Task: tune the share of Te replaced by Se until MgTe (wurtzite) has a lattice parameter a of 4.48 Å, within 0.03 Å. All runs are MACE-MPA-0 in MACE. The available settings are limited to 0, 16.7, 66.7, 83.3 and 100 %, and the answer must be sought among these.

Run 1 at 83.3 % gives 4.32 Å. Too low so far. To see which direction helps, a second run at 66.7 %: 4.37 Å. The linear estimate says about 30 %. We ran the nearest available setting, 16.7 %, and got 4.54 Å. Neither 16.7 % nor 66.7 % gets within the tolerance of the target, although 4.48 Å lies between their results and the two settings are neighbours. The nearer one is 16.7 %, with 4.54 Å. A straight line through both results crosses 4.48 Å at about 34 %.